At which biaxial strain in its plane does the electron affinity of BiSbTeSe2 (single layer) come to 4.54 eV, within 0.02 eV? Calculations with HSE06@PBE in GPAW give the answer. The atomic positions and cell shapes were taken from a prior relaxation with PBEsol. Results can be looked up for the settings 0, +0.75, +1.5 and +2.25 %, but not for any intermediate setting.

Starting at 0 %, we obtain 4.44 eV. With the first run at the edge of the range and its value too low, there is just one direction left. We continue with +0.75 % and obtain 4.54 eV. With 4.54 eV at +0.75 %, the target of 4.54 eV is met, after two runs.